Matching a prescribed maximum atomic spin moment within a set of films with (10-10) faces

Which of 15 films with (10-10) faces has a maximum atomic spin moment of 3.663 μB, within 0.100 μB? We calculate maximum atomic spin moment for one candidate at a time, at the PBE level with Quantum ESPRESSO. Earlier calculations give the density of states near the Fermi level of each candidate, as listed below.

| candidate | crystal structure | film | DOS within 0.2 eV of the Fermi level (states/eV per atom) |
|---|---|---|---|
| FePd(10-10) | R-3m | 3.9 Å | 0.877 |
| Ni2Pd(10-10) | CdI2 type | 9.1 Å | 1.668 |
| CoRu3(10-10) | – | 9 Å, Co at the surface | 1.269 |
| Ni3Au(10-10) | – | 9 Å, Au at the surface | 1.596 |
| NiPt(10-10) | R-3m | 4.7 Å | 1.649 |
| CoCu(10-10) | NiAs type | 8.6 Å | 0.996 |
| MnBi(10-10) | NiAs type | 14.9 Å | 0.468 |
| Ti9Nb2(10-10) | – | 14 Å, Nb at the surface | 1.243 |
| NiCu(10-10) | R-3m | 4.4 Å | 1.196 |
| Nb3Mn3As4P2(10-10) | – | 9 Å, P at the surface | 0.710 |
| FeGe(10-10) | P6/mmm | 15.7 Å | 0.801 |
| TiFeS2(10-10) | P-3m1 | 8.7 Å | 0.833 |
| NbMnP2(10-10) | P-3m1 | 5.7 Å | 0.633 |
| FeNi(10-10) | R-3m | 5.1 Å | 1.109 |
| CoPd(10-10) | R-3m | 6.2 Å | 1.246 |

Guided by earlier results for films with (10-10) faces, in which a higher density of states near the Fermi level mostly accompanies a smaller maximum atomic spin moment, the search picks candidates accordingly. The calculation for Ni2Pd(10-10) comes first and returns 0.871 μB. Since the value is too low, Nb3Mn3As4P2(10-10) is tried next, having a lower density of states near the Fermi level of 0.710 states/eV per atom. It yields 3.275 μB. Linear estimation from the latest pair suggests a density of states near the Fermi level near 0.555 states/eV per atom, so NbMnP2(10-10) (0.633 states/eV per atom) is next, yielding 2.920 μB. With NbMnP2(10-10), the rule of thumb based on density of states near the Fermi level fails, and the result moves away from the target. The search continues. Next is MnBi(10-10), whose density of states near the Fermi level of 0.468 states/eV per atom is lower. Its result is 3.692 μB. Since this agrees with the target of 3.663 μB, the search ends with this crystal.